Among 11 crystals that contain aluminium, the target is a band gap of 1.628 eV to within 0.100 eV. Calculations use PBE in CP2K and treat one candidate at a time.

Earlier calculations already provide the volume per atom for each candidate. These values are:

```
candidate	volume per atom (Å³)
ScAl6InN8 (R-3m)	9.4
Sc5Al2Sb7 (C2/m)	25.5
SrTiAl2O6 (R32)	10.4
CsAlS2 (Fd-3m)	33.2
TaAlO4 (Cmc2_1)	12.1
AlGa2As2P (I-4m2)	22.8
AlHO2 (Pmn2_1)	7.2
Al2CuRh (P2/m)	14.0
Al3Ga2InN6 (P31m)	11.9
GaAlP2 (P-4m2)	20.9
Hf4Al2CN (P-3m1)	16.1
```

For crystals that contain aluminium, earlier results indicate that the band gap is mostly smaller where the volume per atom is larger. The choice of candidates follows this trend.

For TaAlO4, the first candidate, the band gap comes out at 3.592 eV. Too high. Next is GaAlP2, whose volume per atom is larger at 20.9 Å³. Result: 1.655 eV. The search therefore ends: this is the crystal sought.